The question here is which of 9 crystals of the Cu3Au type has a phonon-limited resistivity at 300 K of 8.28 μΩ cm, within 0.90 μΩ cm. The phonon-limited resistivity at 300 K is calculated one candidate at a time with PBEsol in the unnamed code.

Earlier calculations give the Fermi velocity for every candidate, as shown in the following table.

| candidate | mean Fermi velocity (×10⁵ m/s) |
|---|---|
| Zr3Al | 3.41 |
| TaPt3 | 2.57 |
| TiRh3 | 4.21 |
| NbRh3 | 5.36 |
| ZrIr3 | 5.25 |
| NiW3 | 5.46 |
| TaRu3 | 4.91 |
| HfIr3 | 5.07 |
| TiIr3 | 4.91 |

Earlier results for crystals of the Cu3Au type show that those with a higher Fermi velocity mostly have a lower value of the phonon-limited resistivity at 300 K. This was used to guide the choice of candidates.

1. The first candidate is TiIr3, and its phonon-limited resistivity at 300 K comes out as 11.51 μΩ cm.
2. This is too high, so the next candidate has a higher Fermi velocity: ZrIr3, with 5.25 ×10⁵ m/s. It gives 10.16 μΩ cm.
3. The result lies above the target, so NbRh3 is tried next, as its Fermi velocity is higher (5.36 ×10⁵ m/s). It gives 8.18 μΩ cm.

This matches the target of 8.28 μΩ cm within the tolerance, so the search among the crystals ends here.